The question is which biaxial strain in the (100) plane brings the volume per atom of SiS2 (P2_1/c) to 22.899 Å³, with a tolerance of 0.030 Å³. It is answered with PBE+D3(BJ) calculations in the unnamed plane-wave code. No runs can be made at settings other than 0, +0.5, +1 and +1.5 %.

At 0 %, the first calculation gives 22.374 Å³. The last result is too low. Given that stretching a crystal usually gives it more volume, the search moves to +0.5 %. This setting yields 22.552 Å³. The linear estimate from the last two runs is about +1.47 %. The closest setting that can be run is +1.5 %, and it gives 22.909 Å³. With this result the target of 22.899 Å³ is met within the tolerance, after three runs in total.

The following table gives every run described above, in chronological order.

```
strain (%)	volume per atom (Å³)
0	22.374
0.5	22.552
1.5	22.909
```